We looked for the biaxial strain in its plane that brings the mean nearest-neighbour distance of WMoS4 (single layer) to 2.3990 Å, with a tolerance of 0.0020 Å, using PBEsol in VASP 6.6.1. Our choice was restricted to the settings we could actually run, which were -1.5, 0, +1.5 and +3 %.

We started at 0 % and got 2.3938 Å. Since stretching a crystal usually moves its atoms apart and our value was too low, it made sense to try +1.5 % next. That run gave 2.4031 Å. The target of 2.3990 Å lies between the results for 0 % and +1.5 %, which are neighbouring settings, but neither result is within the tolerance. The closest one is +1.5 % with 2.4031 Å. A straight line between the two results would reach the target at about +0.8 %.